## How the volume per atom of AlBN2 (R3m) depends on biaxial strain in the (11-20) plane: status of the search

The question for AlBN2 (R3m) is at which biaxial strain in the (11-20) plane its volume per atom reaches 8.251 Å³, within 0.020 Å³. I am answering it with PBE calculations in SIESTA. I can only run calculations at the following settings: -3, -2, -1 and 0 %.

I started at 0 %, which gives 8.380 Å³.

The value so far was too high. Since stretching a crystal usually gives it more volume, I moved to -2 %, on the side this points to, and obtained 8.152 Å³.

On a linear estimate through the last two runs, the target lies at about -1.1 %. I used -1 %, the nearest available, and obtained 8.264 Å³.

That result, 8.264 Å³ at -1 %, is close enough to 8.251 Å³, and the search ends here after three runs.